## Finding the biaxial strain in the (0001) plane that gives Si3Ge2C5 (P3m1) the wanted in-plane stress

We're searching for the biaxial strain in the (0001) plane that gives Si3Ge2C5 (P3m1) an in-plane stress of 13.055 GPa, plus or minus 2.000 GPa, by running PBE in ABINIT at several settings. The set of possible runs is limited to -3, -1.5, +1.5 and +3 %.

Starting at −1.5 %, the result is −8.614 GPa. The value so far is too low. We know that more stretching needs more tensile stress, so the next setting should lie on the side that corrects this. That points to +3 %, which gives 13.696 GPa. This is close enough to the target of 13.055 GPa, and we can stop. If we interpolate between the runs, exactly 13.055 GPa would come at about +2.87 %.